## NbRuN2 (P4/mmm): adjusting the pressure to reach a given volume per atom

Using VASP and PBE, we look for the pressure at which the calculated volume per atom of NbRuN2 (P4/mmm) equals 10.20 Å³, allowing a deviation of 0.02 Å³. You are limited to the settings 0, 3, 6, 9 and 12 GPa, and no runs can be made at values in between.

As a starting point we take 0 GPa, and the result is 10.41 Å³. Since the value is too high and pressure lowers the volume per atom, there is no need to test settings on the other side. The next run, at 3 GPa, produces 10.31 Å³.

The linear estimate based on the last two runs is about 6.3 GPa. Since 6 GPa is the nearest setting we have, we run there and find 10.21 Å³. This meets the target of 10.20 Å³ within the tolerance, and the search is complete.